# A crystal with a set maximum zone-centre phonon frequency without LO shift among crystals that contain cadmium

Among 13 crystals that contain cadmium, one with a maximum zone-centre phonon frequency without LO shift of 179.35 cm⁻¹, within 30.00 cm⁻¹, is sought. Each candidate gets a separate SevenNet-l3i5 calculation in SevenNet 0.13.0. For guidance, the mean atomic mass of each candidate is given here.

<table>
<tr><th>candidate</th><th>mean atomic mass (u)</th></tr>
<tr><td>MgCd4O5 (P6_3mc)</td><td>55</td></tr>
<tr><td>Mg2ZnCd3O6 (P2/m)</td><td>46</td></tr>
<tr><td>Cd3Te2Se (P6_3mc)</td><td>112</td></tr>
<tr><td>Cd3TeSeS (Cm)</td><td>96</td></tr>
<tr><td>Cd4SiGeO8 (P3m1)</td><td>48</td></tr>
<tr><td>YNbCd2O6 (Fm-3m)</td><td>50</td></tr>
<tr><td>MnCdTeSe (Cm)</td><td>93</td></tr>
<tr><td>Cd2PbS3 (Imm2)</td><td>88</td></tr>
<tr><td>MgCdSn2O6 (R3)</td><td>47</td></tr>
<tr><td>ZnCd2F6 (P-3m1)</td><td>45</td></tr>
<tr><td>Cd2HgF6 (P-3m1)</td><td>60</td></tr>
<tr><td>MgZn2CdSe4 (P3m1)</td><td>73</td></tr>
<tr><td>Cd2SeS (P3m1)</td><td>84</td></tr>
</table>

Earlier results for crystals that contain cadmium show that a higher mean atomic mass mostly goes with a lower maximum zone-centre phonon frequency without LO shift. This guides the choice.

Candidate one is Cd4SiGeO8, at 864.04 cm⁻¹.

This is too high, so the next candidate has a higher mean atomic mass: Cd3Te2Se, at 112 u. It gives 168.16 cm⁻¹.

This crystal is the one sought, and the search ends.